Pressure needed for a given lattice parameter a in ScAl2GaN4 (P-42m)

The lattice parameter a of ScAl2GaN4 (P-42m) is to be brought to 4.437 Å, within 0.006 Å, by varying the pressure. Each run is a PET-MAD-S 1.6 calculation in UPET 0.3.1. Only the settings 0, 5, 10 and 15 GPa are available for runs.

The first run, at 5 GPa, gives 4.474 Å. 10 GPa is chosen next, because the value is too high and pressure usually shortens the lattice parameters. It gives 4.437 Å. This matches the target of 4.437 Å within the tolerance, so the search ends after two runs.